### Control of mean nearest-neighbour distance in In5As4P (I-4) by biaxial strain in the (001) plane

For In5As4P (I-4), we seek the biaxial strain in the (001) plane that yields a mean nearest-neighbour distance of 2.601 Å to within 0.001 Å, by means of GFN1-xTB calculations in tblite. Runs are available exclusively at -2, -1, 0, +1 and +2 %, and no intermediate settings were examined.

The search begins at 0 %, where the value is 2.606 Å. The present value is too high. Because stretching a crystal usually moves its atoms apart, the appropriate next setting is -2 %, and this yields 2.596 Å. A linear estimate based on the last two runs places the target near -1.0 %. The closest setting available is -1 %, which yields 2.601 Å. The target is reproduced within the tolerance, and the search terminates at this point.